Crystals that contain boron: search for a set effective hole mass

The aim was to find which of 9 crystals that contain boron had an effective hole mass of 0.439 mₑ, within 0.040 mₑ. The effective hole mass was calculated with SCAN in VASP, one candidate at a time.

The band gap of each candidate was known from earlier calculations and is listed in the table below.

| candidate | band gap (eV) |
|---|---|
| ScBN2 (P-4m2) | 0.99 |
| B4PN3 (P-43m) | 2.16 |
| B5SbAs4 (R3m) | 0.81 |
| ZrAlAg2BO6 (R3m) | 1.37 |
| Al2BAsP2 (I-4m2) | 1.02 |
| GaBN2 (R3m) | 3.34 |
| GaB2PN2 (P3m1) | 1.04 |
| B5SbAs2P2 (Imm2) | 0.62 |
| Al3BN4 (Cm) | 4.53 |

Earlier results for crystals that contain boron had shown that those with a larger band gap mostly had a larger effective hole mass. This guided the choice of candidates.

The first candidate, B5SbAs2P2, gave an effective hole mass of 0.256 mₑ. A result that low called for a larger band gap. The next candidate, B5SbAs4, with a band gap of 0.81 eV, gave 0.273 mₑ. Since the value was below the target, the search moved to a larger band gap with GaB2PN2, at 1.04 eV, which gave 0.370 mₑ. The value lay below the target. B4PN3, with a larger band gap of 2.16 eV, was calculated next and gave 0.413 mₑ. This crystal was the one sought, and no further candidates were examined.